The formation energy of crystals of four elements and the search for a match

Among 15 crystals of four elements, we look for one with a formation energy of -1.074 eV/atom, within 0.100 eV/atom. The formation energy is calculated for one candidate at a time with PBEsol in VASP 6.6.1.

For each of the candidates, the mean nearest-neighbour distance is known from previous calculations:

\begin{tabular}{lrr}
\hline
candidate & structure & mean nearest-neighbour distance (Å) \\
\hline
AgAuBrCl & P3m1 & 2.552 \\
LaLuIn2O6 & R32 & 2.152 \\
GaIn4Sb4As & Imm2 & 2.696 \\
CdFeNiPb & P4mm & 2.729 \\
Al2Ga2SbP3 & P3m1 & 2.400 \\
Zr2Hf2CN3 & P-6m2 & 2.277 \\
Bi4TeSeO4 & Cmmm & 2.527 \\
TlAgHg2Te4 & I-42m & 2.776 \\
Na2AlBSe4 & I-4 & 2.322 \\
TiMoCN & R3m & 2.110 \\
ZrHf2SiO8 & Amm2 & 1.906 \\
La2TiZnO6 & R-3 & 2.045 \\
K2TaNbO6 & Fm-3m & 2.158 \\
Y2Al5InN8 & R-3m & 2.139 \\
InFeH2Se4 & Pm & 2.071 \\
\hline
\end{tabular}

For crystals of four elements, earlier results suggest a useful rule: where the mean nearest-neighbour distance is larger, the formation energy is mostly higher too. This helps decide which candidate to try.

The first candidate is K2TaNbO6, whose formation energy comes out at -2.701 eV/atom. This is too low, so the next candidate should have a larger mean nearest-neighbour distance: Bi4TeSeO4, with 2.527 Å. It gives -1.008 eV/atom. The value now falls within the accepted range around the target, so this is the crystal the search was after.